# How pressure controls the Fermi velocity of Cr2HF (P-4m2)

At what pressure does the Fermi velocity of Cr2HF (P-4m2) reach 1.736 ×10⁵ m/s, within 0.010 ×10⁵ m/s? Calculations with PBE in GPAW 26.7.0 answer this. Only a limited set of settings is available. It consists of 0, 1.5, 3 and 6 GPa.

The first run, at 1.5 GPa, gives 1.541 ×10⁵ m/s. That is too low. One run does not show which way to go. So a second run follows at 0 GPa. It gives 1.518 ×10⁵ m/s. The change went the wrong way. So the next run is at 3 GPa. The result is 1.692 ×10⁵ m/s. Still short of the target. Going further, to 6 GPa, gives 1.731 ×10⁵ m/s. That is close enough to 1.736 ×10⁵ m/s. The search stops after four runs.